**Finding the biaxial strain in the (100) plane that gives Hf2SiSnO8 (I-4m2) a chosen band gap**

What biaxial strain in the (100) plane gives Hf2SiSnO8 (I-4m2) a band gap of 3.462 eV, within 0.030 eV? PBE calculations in VASP provide the answer. The choice is limited to -2, -1, 0, +1 and +2 %, since runs are possible only there.

The search starts at +2 %, which gives 2.902 eV. Too low at the end of the range: the first run leaves only one side to search. Running +1 % next gives 3.081 eV.

A linear estimate from the last two runs puts the target near -1.1 %. The closest available setting is -1 %, which gives 3.475 eV. The search therefore ends, since the result is within the tolerance.

For reference, the runs are listed below in the order they were made.

```
strain (%)  band gap (eV)
2                   2.902
1                   3.081
-1                  3.475
```